### How share of Te replaced by Se controls the volume per atom of Cd5Te4S (R3m)

Goal of this search: a volume per atom of 29.21 Å³ for Cd5Te4S (R3m), with a tolerance of 0.20 Å³. The setting varied is share of Te replaced by Se. Calculations use PBEsol in VASP. Each run must use one of the listed settings. These are 0, 25, 62.5, 75 and 100 %.

At 100 %, the first run gives 27.53 Å³. At the end of the range, the first run gave a value that is too low. That leaves settings on one side only. Next is 62.5 %, which gives 29.21 Å³. The result matches 29.21 Å³ within the tolerance. We stop here.